# Finding the biaxial strain in the (001) plane at which Sn2SeS (Pmm2) reaches a target in-plane stress

Task: find the biaxial strain in the (001) plane that gave Sn2SeS (Pmm2) an in-plane stress of 1.3 GPa, to within 0.2 GPa. The calculations were done with PBE in Quantum ESPRESSO. Only -2, -1, +1 and +2 % were open to calculation, so the answer had to be chosen from among these values.

The first run, at −2 %, gave −2.0 GPa. The result so far was too low. Since more stretching needs more tensile stress, the next run used +1 %, which gave 0.8 GPa. A straight line through the last two runs reached the target at about +1.5 %. The nearest available setting was +2 %, which gave 1.7 GPa. Between +1 % and +2 % there were no further settings to try. The target, 1.3 GPa, lay between their results, and both missed it by more than the tolerance. The closest result was 1.7 GPa, from +2 %. A linear interpolation reached the target at about +1.6 %.